### Search over pressure for a target lattice parameter a of In5Sb2As2P (R3m)

Search over pressure for In5Sb2As2P (R3m). Target lattice parameter a: 4.4667 Å within 0.0030 Å. Each run is a PBE calculation in Quantum ESPRESSO 7.5. The available settings are 0, 0.5, 1 and 2 GPa. No others can be run.

Starting point: 2 GPa. Result: 4.4048 Å. The value so far is too low. It is known that pressure usually shortens the lattice parameters. So the next setting is 1 GPa. It gives 4.4339 Å. By a straight line through the last two results, the target lies near -0.13 GPa. 0 GPa is the closest setting available. It yields 4.4662 Å. Target met: 0 GPa gives 4.4662 Å. Runs made: three runs.